### Data on PbS (rock salt): density versus biaxial strain in the (001) plane

At which biaxial strain in the (001) plane does the density of PbS (rock salt) come to 7.41 g/cm³, within 0.02 g/cm³? The question was answered with PBEsol calculations carried out in VASP. Runs are available at 0, +1.2, +2.4 and +3.6 % and at no other settings, which means the setting in question can only be one of these.

The search begins at +3.6 %, where the result is 7.25 g/cm³.

It is known that stretching a crystal usually lowers its density. With the current value too low, this pointed the search toward +2.4 %, and the run there gave 7.41 g/cm³. This satisfies the tolerance, and the search is complete.